At which pressure would the lattice parameter b of ZrSnPb2O6 (Amm2) come to 5.7954 Å, within 0.0040 Å? We answered this with PBEsol runs in GPAW 26.7.0. Only the settings 0, 3, 6 and 9 GPa were accessible to the calculations.

At 0 GPa, the first result was 5.8293 Å. So far the value had been too high. As pressure usually shortens the lattice parameters, the search continued at 6 GPa, where the result was 5.7677 Å.

A linear estimate from the last two runs put the target near 3.3 GPa, so we ran at 3 GPa, the closest setting available. It gave 5.7969 Å. The value was within the tolerance, which ended the search.